The search concerns 10 films with (001) faces that contain oxygen, and the goal is a surface energy of 1.396 J/m², within 0.020 J/m². With SevenNet-l3i5 in SevenNet, the candidates are calculated one at a time.

Each candidate has a mean nearest-neighbour distance known from earlier calculations. These values appear in the following table.

```
candidate      crystal structure    film  mean nearest-neighbour distance (Å)
Ti2NbWO8(001)               Immm   3.4 Å                                1.977
La2O3(001)                 P-3m1  12.1 Å                                2.436
GeSnO4(001)               P2_1/c   9.9 Å                                1.903
HfSiO4(001)               P2_1/c  10.0 Å                                1.794
NiWO4(001)                  P2/c   9.9 Å                                1.874
LaTiO3(001)                 Pnma  11.0 Å                                2.053
MgZr2O5(001)                Cmcm  10.4 Å                                1.995
GeO2(001)               P4_32_12   5.5 Å                                1.712
Mg4VO5(001)                 I4/m   8.5 Å                                2.107
LiAlO2(001)             P4_12_12   4.7 Å                                1.747
```

For films with (001) faces that contain oxygen, earlier results link a larger mean nearest-neighbour distance to a lower surface energy in most cases. The choice of the next candidate follows this rule.

The first candidate is Ti2NbWO8(001), whose surface energy comes out at 0.972 J/m².

Below the target as it is, this result calls for a crystal with a smaller mean nearest-neighbour distance. The choice falls on GeO2(001), with 1.712 Å, which gives 1.389 J/m².

With this result inside the tolerance, the search among the crystals stops here.